Which pressure brings the volume per atom of PdSb (NiAs type) to 19.89 Å³, within 0.03 Å³? The answer is sought with PET-OMAD-S in UPET. Calculations are available only at the following settings: 0, 1, 2 and 4 GPa.

We start at 0 GPa and obtain 20.17 Å³. So far the result is too high. It is known that pressure lowers the volume per atom. The search therefore continues with 1 GPa and obtains 19.99 Å³. The last two runs, joined by a straight line, point to about 1.6 GPa. The run at 2 GPa, the nearest setting, gives 19.82 Å³. No available setting reaches the tolerance. The results for 1 GPa and 2 GPa, which are neighbours, lie on either side of the target of 19.89 Å³. Choosing the closer one gives 2 GPa with 19.82 Å³. On a straight line between them the target lies at about 1.6 GPa.